### The volume per atom of Cd2Hg8TeSeS8 (Pm) as a function of the share of Hg replaced by Mg

To determine the share of Hg replaced by Mg at which Cd2Hg8TeSeS8 (Pm) attains a volume per atom of 24.33 Å³, within 0.10 Å³, a series of PBEsol calculations was carried out in VASP 6.6.1. Calculations are available only at 0, 37.5, 62.5, 75 and 100 %, so the search is confined to these settings.

The first calculation, at 37.5 %, gives 25.68 Å³.

The result lies above the target. To find out which way to go, a further run at 75 % was performed, which gives 24.78 Å³.

A linear estimate based on the two most recent runs places the target near 94 %, so the next calculation is made at 100 %, the closest available setting. It yields 24.28 Å³.

This lies within the tolerance, and the search ended there.